### Screening crystals of space group Imm2 by Young's modulus

Question: which of 13 crystals of space group Imm2 has a Young's modulus of 85.34 GPa, within 2.00 GPa? The Young's modulus is calculated with Stillinger-Weber in LAMMPS 22 Jul 2025, one candidate at a time. From earlier calculations, the candidates have the following volumes per atom:

\begin{tabular}{lr}
\hline
candidate & volume per atom (Å³) \\
\hline
ZnHg2Te2Se & 29.83 \\
ZnCd4S5 & 23.74 \\
Cd3TeSeS & 28.64 \\
Zn2HgTe2Se & 28.14 \\
Zn2Hg3Te4Se & 30.35 \\
ZnHg4Se3S2 & 25.75 \\
ZnCdHgS3 & 23.10 \\
Zn3Hg2Te4Se & 29.25 \\
Zn3SeS2 & 21.02 \\
CdHg2Te2Se & 31.73 \\
Zn7Te2Se2S3 & 23.23 \\
Zn3Hg2Se5 & 24.79 \\
ZnCdHgTe3 & 31.90 \\
\hline
\end{tabular}

In earlier results for crystals of space group Imm2, volumes per atom and Young's moduli mostly move in opposite directions. A larger volume per atom thus suggests a lower Young's modulus.

1. Starting with Zn3Hg2Se5, the calculation gives 61.88 GPa.
2. The value falls short of the target, so the choice moves to a smaller volume per atom. Zn3SeS2 (21.02 Å³) gives 85.97 GPa.

That is the crystal we were looking for, found after two runs.